Which of 11 crystals that contain cobalt reaches a basal-plane Drude plasma energy of 6.1 eV? A deviation of up to 0.1 eV is accepted. The candidates are calculated one after the other, using r2SCAN in the unnamed plane-wave code.

Known values of the Fermi velocity from earlier calculations are listed for all candidates.

```json
[
  {"candidate": "TiAlCoCu (P4mm)", "mean Fermi velocity (×10⁵ m/s)": 3.02},
  {"candidate": "CoAuSn2 (P-3m1)", "mean Fermi velocity (×10⁵ m/s)": 6.54},
  {"candidate": "TaCo2Rh (P4/mmm)", "mean Fermi velocity (×10⁵ m/s)": 3.56},
  {"candidate": "CoNiGe2 (P4/mmm)", "mean Fermi velocity (×10⁵ m/s)": 5.93},
  {"candidate": "In2Co (P4/mmm)", "mean Fermi velocity (×10⁵ m/s)": 5.09},
  {"candidate": "CoNiSi2 (P4/mmm)", "mean Fermi velocity (×10⁵ m/s)": 4.35},
  {"candidate": "NbCo2Ru (P4/mmm)", "mean Fermi velocity (×10⁵ m/s)": 3.55},
  {"candidate": "Co2RuMo (P4/mmm)", "mean Fermi velocity (×10⁵ m/s)": 3.71},
  {"candidate": "TaAlCoPt (P4mm)", "mean Fermi velocity (×10⁵ m/s)": 3.77},
  {"candidate": "TaAlCoIr (P4mm)", "mean Fermi velocity (×10⁵ m/s)": 4.91},
  {"candidate": "TaCo2Ru (P4/mmm)", "mean Fermi velocity (×10⁵ m/s)": 3.46}
]
```

For crystals that contain cobalt, earlier results link the Fermi velocity to the basal-plane Drude plasma energy. A higher Fermi velocity mostly means a higher basal-plane Drude plasma energy. Candidates are chosen accordingly. The first candidate is TiAlCoCu. Its basal-plane Drude plasma energy comes out as 4.4 eV. The result falls short. The search moves to a higher Fermi velocity. The candidate is In2Co, at 5.09 ×10⁵ m/s. The result is 5.6 eV. By a straight line through the last two points, the target needs a Fermi velocity of about 5.95 ×10⁵ m/s. Of the remaining crystals, CoNiGe2 is closest with 5.93 ×10⁵ m/s. It yields 6.1 eV. CoNiGe2 gives 6.1 eV. This is close enough to 6.1 eV. In total, three runs were made.